**Searching crystals with the Heusler structure for a given Young's modulus**

Among 10 crystals with the Heusler structure, we look for one with a Young's modulus of 82.0 GPa, to within 4.0 GPa. Each candidate is calculated in turn, with SevenNet-l3i5 in SevenNet 0.13.0. The table lists the mean nearest-neighbour distance of each candidate, as known from earlier calculations.

| candidate | mean nearest-neighbour distance (Å) |
|---|---|
| Li2TiAl | 2.695 |
| AlNiRu2 | 2.564 |
| YInCu2 | 2.879 |
| FeRu2Pb | 2.721 |
| AlRu2Mo | 2.650 |
| Ta2IrW | 2.783 |
| TaAgRu2 | 2.747 |
| AlRu2W | 2.663 |
| Mn2FeSi | 2.425 |
| Hf2NiRu | 2.792 |

The choice is guided by earlier results for crystals with the Heusler structure, in which those with a larger mean nearest-neighbour distance mostly have a lower Young's modulus.

The first candidate, AlRu2W, comes out at 142.2 GPa. Since the result is above the target, we pick Hf2NiRu, with a larger mean nearest-neighbour distance of 2.792 Å. Result: 82.3 GPa. So this is the crystal we wanted, and the search ends here.